## Electron affinity across sheets that contain tellurium: search for a target value

This search looks through 11 sheets that contain tellurium for an electron affinity of 3.71 eV, within 0.03 eV. I ran HSE06 calculations in VASP for one candidate after another. All structures used here had first been relaxed with r2SCAN+D3(BJ).

The table below gives the band gap of each candidate, taken from earlier calculations.

```
candidate                     form  band gap (eV)
ThTe2I2               single layer            2.2
Sb6Te7Se2             single layer            1.0
CrGeTe3                   2 layers            0.9
BiSbTe2Se                 2 layers            0.8
Sb2Te3                single layer            1.1
CrSiTe3                   2 layers            0.9
Bi4Sb2Te9                 2 layers            0.9
WMoTeSe3                  2 layers            1.4
InTe       turned 180°, Te over Te            1.9
ThTe3                     2 layers            1.3
Bi2Te3                single layer            1.4
```

Earlier results for sheets that contain tellurium show that those with a larger band gap mostly have a smaller electron affinity. I use this to guide the choice.

My first calculation was for ThTe3. It gave 4.66 eV. The result is above the target. Next came ThTe2I2, with a larger band gap of 2.2 eV, which gave 3.74 eV. This is the crystal the search was meant to find, and no further candidates need checking.